The aim is to find the biaxial strain in the (001) plane at which InSe (C2/m) has a band gap of 0.89 eV (within 0.03 eV), using r2SCAN+rVV10 calculations carried out with VASP 6.6.1. At 0, +1.2, +2.4 and +3.6 %, and at no other setting, runs could be performed.

Starting at +1.2 %, the calculation yields 1.07 eV. This is above the target, and since a single run does not show which direction to take, a second run follows at 0 %, giving 1.30 eV. A linear estimate from the last two points puts the target near +2.1 %, so the next run is at +2.4 %, the closest available setting. It yields 0.89 eV. The result meets the target of 0.89 eV within the tolerance, which ends the search.